The search covers 11 films with (111) faces, looking for an electron affinity of 1.119 eV within 0.200 eV, and each candidate is calculated individually with PBE in VASP. Earlier calculations already give the band gap for every candidate, as listed here:

```
candidate	crystal structure	film	band gap (eV)
Cs2PbCl6(111)	Fm-3m	18.8 Å	1.49
Si3Br(111)	–	10 Å, H-capped, Br at the surface	0.91
BaF2(111)	fluorite	18.0 Å	6.10
Si3F(111)	–	10 Å, H-capped, F at the surface	0.92
Mg3P2(111)	Pn-3m	3.5 Å	1.17
SrF2(111)	fluorite	10.1 Å	6.27
Si(111)	diamond	19.0 Å, H-capped	0.86
Li2O(111)	antifluorite	21.4 Å	2.97
Cs2SnI6(111)	Fm-3m	13.9 Å	0.49
TeS3(111)	Im-3m	9.6 Å	0.23
CaF2(111)	–	13 Å, F at the surface	6.63
```

Among films with (111) faces, earlier results indicate that a larger band gap usually goes with a smaller electron affinity. That trend is used to guide the search.

The first candidate is Si(111), and its electron affinity comes out at 3.874 eV.

That is too high, so the next candidate should have a band gap that is larger: Li2O(111), with 2.97 eV. It gives 0.979 eV.

That matches the target of 1.119 eV, and the search ends after two runs.